### Finding a target minimum direct gap among crystals of two elements

We search among 12 crystals of two elements for one whose minimum direct gap equals 1.20 eV to within 0.10 eV. Each candidate is calculated in turn, using HSE06 in VASP 6.6.1. The structures used here were not relaxed with the same method but had been relaxed beforehand with PBEsol.

The mean atomic mass is already known for every candidate, and the table below lists it.

```
candidate        mean atomic mass (u)
SiGe5 (P2/m)                       65
Si3N4 (P31c)                       20
NaS (P6_3/mmc)                     28
ZnS (wurtzite)                     49
Ca3Bi2 (P-3m1)                    108
SiC7 (P3m1)                        14
TiO2 (P4_2/mnm)                    27
AlH3 (R-3c)                         8
In2Te3 (I4_1md)                   122
Si5Sn3 (P-43m)                     62
Si4Ge (R-3m)                       37
Na3N (P6_3/mmc)                    21
```

Among crystals of two elements, a higher mean atomic mass has mostly gone together with a smaller minimum direct gap in earlier results, and the search uses this to decide which candidate to try. Our first calculation is for Ca3Bi2, and it returns a minimum direct gap of 0.81 eV. Being below the target, the result points toward a lower mean atomic mass, so we calculate Si5Sn3 (62 u) and find 1.14 eV. After two runs, Si5Sn3 gives 1.14 eV and so satisfies the target of 1.20 eV.